The goal is a density of 5.14 g/cm³ for MgHgS2 (R3m), with a tolerance of 0.01 g/cm³. We vary the biaxial strain in the (0001) plane and calculate each case with PBEsol in VASP 6.6.1. Only a fixed set of settings can be run: -3.6, -2.4, -1.2 and 0 %.

At -1.2 %, the starting point, the value comes out as 5.07 g/cm³.
Here the result is too low. Since stretching a crystal usually lowers its density, we can tell where to look rather than guess. The next run uses -3.6 %, and it yields 5.21 g/cm³.
From the last two points, a straight line predicts the target at roughly -2.4 %. At -2.4 %, the nearest available setting, we get 5.14 g/cm³.
This meets the target of 5.14 g/cm³ within the tolerance. The search took three runs.